The aim is to find the biaxial strain in the (100) plane at which the volume per atom of YVO4 (I4_1/amd) reaches 13.438 Å³, within 0.040 Å³. This is determined by calculations with HSE06 in VASP 6.6.1. Results may be obtained at -2, -1, 0, +1 and +2 %, but not at intermediate or other settings.

The initial run is made at 0 % and gives 13.251 Å³.

At this stage the result was too low. It is known that stretching a crystal usually gives it more volume. Accordingly, the search moved to +2 %, where the calculated value was 13.636 Å³.

A linear estimate from the last two runs places the target near +1.0 %. The closest available setting is +1 %, which gives 13.443 Å³.

This satisfies the tolerance. In total the search comprised three runs.